### Screening crystals of four elements by formation energy

Among 12 crystals of four elements, we look for a formation energy of -0.403 eV/atom within 0.100 eV/atom, computing each candidate with revPBE in GPAW. We take the volume per atom of each candidate from earlier calculations and collect it in the table below.

```
candidate          volume per atom (Å³)
HfNiRuSi2 (I-4m2)                14.761
Y2MgAg2Sn (P3m1)                 24.735
TaSi2Ge2C (P3m1)                 18.787
YAl2GaO6 (R3)                    10.596
Ba2LaPO6 (Fm-3m)                 14.548
MgGeSeS (R3m)                    21.269
InBAsP (R3m)                     20.268
Li2Y2MgSn (P-6m2)                25.101
AlBiAsP (Pmm2)                   28.620
Nb6AlSiC4 (P-6m2)                13.379
HfPtRuSi2 (I-4m2)                15.875
ZrTaCN (P3m1)                    11.780
```

For crystals of four elements, earlier results link a larger volume per atom with a higher formation energy in most cases. The next choice relies on this. We start with Li2Y2MgSn. The calculation gives -0.262 eV/atom. To lower the result, we pick Y2MgAg2Sn, whose volume per atom is smaller at 24.735 Å³. The calculation gives -0.370 eV/atom. That is within the tolerance, so the search has found its crystal.